Among 14 crystals of space group P6_3/mmc that contain oxygen, we look for one whose minimum direct gap comes to 2.875 eV, allowing 0.100 eV. The minimum direct gap is obtained with r2SCAN in VASP 6.6.1, candidate by candidate.

Earlier calculations give the formation energy of each candidate, as listed in the following table.

| candidate | formation energy (eV/atom) |
|---|---|
| YCuO2 | −2.6417 |
| GeO2 | −1.6517 |
| RbO | −1.0998 |
| AlAgO2 | −2.2329 |
| YGaO3 | −3.0229 |
| NaYO2 | −2.8897 |
| SnO2 | −1.3481 |
| SiO2 | −3.0384 |
| Ba3SrTa2O9 | −3.2921 |
| ScAlCd4O7 | −2.0349 |
| LiInO2 | −1.8641 |
| AlBiO3 | −2.1127 |
| LaAlO3 | −3.3899 |
| AlCuO2 | −2.3378 |

Earlier results for crystals of space group P6_3/mmc that contain oxygen show that those with a higher formation energy mostly have a smaller minimum direct gap. This trend guides the choice of candidates.

A first calculation, for YGaO3, yields a minimum direct gap of 3.529 eV. Above the target as it is, this result calls for a crystal with a higher formation energy. The choice falls on YCuO2, with −2.6417 eV/atom, which gives 3.058 eV. According to a straight line through the two most recent results, the target corresponds to a formation energy of about −2.4936 eV/atom. Of the crystals not yet calculated, AlCuO2, with −2.3378 eV/atom, lies nearest, and it gives 2.866 eV. Since this falls within the tolerance, the search is complete and this crystal is the answer.